At which strain along [010] under uniaxial stress does the band gap of SnSeS (C2/m) reach 0.412 eV, within 0.007 eV? We answer this with PBE+D3(BJ) calculations in CP2K. Runs are only possible at the following settings: -1, -0.5, 0, +0.5 and +1 %.

The search begins at 0 %, with a result of 0.533 eV. This is too high, and a single run does not show which way to go, so a second run follows at -0.5 %. It gives 0.536 eV. That step led away from the target. Trying +0.5 %, on the opposite side, gives 0.464 eV. A straight line through the last two runs reaches the target at about +1.22 %. The nearest available setting is +1 %, which gives 0.409 eV. That meets the target: at +1 %, the result is 0.409 eV, after four runs in total.